One candidate at a time, revTPSS calculations in VASP give the maximum atomic spin moment of 8 crystals of space group Imm2, until one reaches 1.470 μB within 0.060 μB. Before these calculations, all structures had been relaxed with PBEsol.

The table below collects the density of states near the Fermi level of all candidates, as obtained in earlier calculations.

```
candidate  DOS within 0.2 eV of the Fermi level (states/eV per atom)
SrRu2PbO6                                                      0.399
FeCoPd                                                         1.018
BaSrRu2O6                                                      0.322
CoCu3                                                          0.836
CoAg3                                                          0.622
FeCoPt                                                         1.041
CoRu3                                                          0.989
CoNiCu2                                                        0.623
```

The choice of candidate follows a trend from earlier results for crystals of space group Imm2: where the density of states near the Fermi level is higher, the maximum atomic spin moment is mostly larger as well.

The first candidate is FeCoPt, with a maximum atomic spin moment of 2.778 μB. With the value too high, CoAg3 follows, with a lower density of states near the Fermi level of 0.622 states/eV per atom. It yields 1.910 μB. From the last two results, a linear estimate puts the target at about 0.410 states/eV per atom in density of states near the Fermi level. Among those left, SrRu2PbO6 is nearest at 0.399 states/eV per atom, and its result is 1.279 μB. The search ends without a match. Based on the results so far and the rule that guided the search, the wanted crystal should have a density of states near the Fermi level between 0.399 states/eV per atom and 0.622 states/eV per atom, but none of the untried candidates falls in this range. The closest result came from SrRu2PbO6, with 1.279 μB.